The task is to find which of 12 crystals of space group I4/mmm has a volume per atom of 15.585 Å³, to within 0.300 Å³. We work through the candidates one by one. The calculations use PBEsol in the unnamed code. The table below gives the known mean atomic mass of every candidate.

\begin{tabular}{lr}
\hline
candidate & mean atomic mass (u) \\
\hline
HfTa2Nb2N5 & 79.62 \\
Al3Os2 & 92.28 \\
CsRbK2Nb4O12 & 43.01 \\
TiTa2RuPb4O12 & 76.58 \\
Y3InN4 & 54.70 \\
Sr2AlO4 & 38.03 \\
BaAg2Ge2 & 99.67 \\
V2In & 72.23 \\
Al4Pt & 60.60 \\
LaPt2Si2 & 117.05 \\
LaGa2Pd2 & 98.24 \\
Gd2BiO2 & 111.10 \\
\hline
\end{tabular}

Earlier results for crystals of space group I4/mmm show a trend. Those with a higher mean atomic mass mostly have a larger volume per atom. I used this to choose the next candidate.

The first candidate is LaPt2Si2. Its volume per atom comes out as 17.904 Å³. The value is too high, so the next crystal needs a lower mean atomic mass. We try BaAg2Ge2 (99.67 u) and get 22.116 Å³. BaAg2Ge2 did not behave as expected. Its result is further from the target. This shows that mean atomic mass is not the only factor. We keep searching. Since the result is too high, we look for a lower mean atomic mass. Y3InN4 has 54.70 u. Its result is 13.955 Å³. We draw a straight line through the last two results. It meets the target at a mean atomic mass of about 63.68 u. The nearest remaining crystal is Al4Pt (60.60 u). Its result is 15.483 Å³. Al4Pt meets the target of 15.585 Å³ with 15.483 Å³. This took four runs.